Aim: find the share of Na replaced by Li at which Na3Sb (P6_3/mmc) has an effective hole mass of 0.427 mₑ, within 0.006 mₑ. The runs use PBEsol in VASP. We can run at 0, 33.3, 50, 83.3 and 100 % and at no other settings.

Starting at 50 %, the result is 0.316 mₑ. Too low so far. A second run at 100 % is needed to see which way to move. Result: 0.439 mₑ. The target lies between the results at 50 % and 100 %, so the next run is at 83.3 %, between the two. It gives 0.423 mₑ. That is within the tolerance of the target, so the search stops here after three runs.